This section looks for the biaxial strain in the (001) plane that gives Ti2NiPtSi4 (Pm) a strain normal to the plane of -0.9 %, within 0.2 %. All runs use PBE in VASP. Calculations are available only at -1.6, -0.8, +0.8 and +1.6 %.

The first run is at -1.6 %. It gives 1.8 %. A result that is too high calls for a change of setting. The change is chosen because a crystal that is stretched in a plane usually gets thinner across it. -0.8 % is taken next. It yields 0.8 %.

A linear estimate from the last two runs puts the target near +0.56 %. The closest setting that can be used is +0.8 %. The run there gives -0.8 %. This is within the tolerance. The search ends here.